Which of the crystals of space group P3_121 has the density we want

Which of these 8 crystals of space group P3_121 has a density of 5.2 g/cm³, within 0.1 g/cm³? We find out by calculating density for one candidate after another with SevenNet-l3i5+D3(BJ) in SevenNet 0.13.0.

Here's the mean atomic mass of each candidate, which we already know:

| candidate | mean atomic mass (u) |
|---|---|
| Se | 79 |
| BeF2 | 16 |
| SnO2 | 50 |
| GeO2 | 35 |
| Te | 128 |
| AlAsO4 | 28 |
| SiO2 | 20 |
| CO2 | 15 |

Earlier results for crystals of space group P3_121 show that those with a higher mean atomic mass mostly have a higher density. We can use that to guide the choice.

We begin with CO2 and get a density of 3.2 g/cm³. Too low. Next is SnO2, whose mean atomic mass is higher at 50 u, and it gives 5.1 g/cm³. So this is the crystal we were looking for.